A crystal with a wanted effective electron mass among crystals of four elements

We are given 11 crystals of four elements and need one with an effective electron mass of 0.18 mₑ, to within 0.03 mₑ. Candidates are calculated one by one using PBE in FLEUR. These values were computed on structures relaxed beforehand with r2SCAN. Earlier calculations give the following values of band gap for the candidates.

| candidate | band gap (eV) |
|---|---|
| CsPbI2Cl (P4/mmm) | 1.5 |
| Y3BiSe2O4 (Amm2) | 1.7 |
| La2AlBiO6 (C2/m) | 2.4 |
| AlIn2As2P (I-4m2) | 0.6 |
| Ba2TiPbO6 (Fm-3m) | 1.5 |
| MgPb2SeS2 (I4/mmm) | 1.0 |
| Ba2TiSnO6 (Fm-3m) | 2.9 |
| AlIn2SbP2 (I-4m2) | 0.4 |
| HfAl2PbO6 (P4/mmm) | 2.2 |
| InCdS2Cl (P2/m) | 0.7 |
| GaB2PN2 (P3m1) | 0.8 |

Among crystals of four elements, earlier results show that the effective electron mass is mostly larger where the band gap is larger. This rule guides the search. Starting with Ba2TiPbO6, the calculation gives an effective electron mass of 0.37 mₑ. To bring the result down, the search picks a crystal with a smaller band gap: MgPb2SeS2 (1.0 eV). It gives 0.25 mₑ. A straight line through the last two results puts the target at a band gap of about 0.7 eV. Of the remaining candidates, InCdS2Cl (0.7 eV) comes nearest and gives 0.20 mₑ. This is the crystal we were looking for, so the search ends.